At what share of Ga replaced by Sc does the lattice parameter b of AlGa3In2N6 (Cm) reach 3.39 Å, to within 0.01 Å? We answer this with calculations using PBEsol in VASP. We can carry out runs at 0, 33.3, 66.7 and 100 % and at no other settings.

Starting at 33.3 %, we find 3.33 Å. Too low, then. One point says nothing about direction, so we add a run at 100 % and obtain 3.50 Å. A linear estimate from the last two runs puts the target near 57 %. The nearest setting we can use is 66.7 %, and it gives 3.39 Å. This result lies within the tolerance, which completes the search.